I wanted to find the pressure at which In2CuAg (Pmm2) has a volume per atom of 17.2 Å³, give or take 0.1 Å³, and used PBEsol in VASP to get there. Keep in mind that I can only compute at 0, 4, 8 and 16 GPa.

I started at 0 GPa and got 18.6 Å³. So far the value is too high. We know that pressure lowers the volume per atom, so the next setting I tried was 8 GPa. It gave 17.2 Å³. This is close enough to 17.2 Å³, so no further runs were needed.